The biaxial strain in the (11-20) plane is sought at which ScGaN2 (P3m1) has an electronic permittivity of 6.63 within 0.01. Each run is a PBEsol calculation in VASP 6.6.1. Settings other than 0, +1.5, +3 and +4.5 % are not available.

Starting at 0 % gives 6.61.

The first run sat at one end of the settings and fell short of the target. Only one side is left to search, so +1.5 % comes next, with 6.64.

The target 6.63 is met within the tolerance, which ends the search after two runs.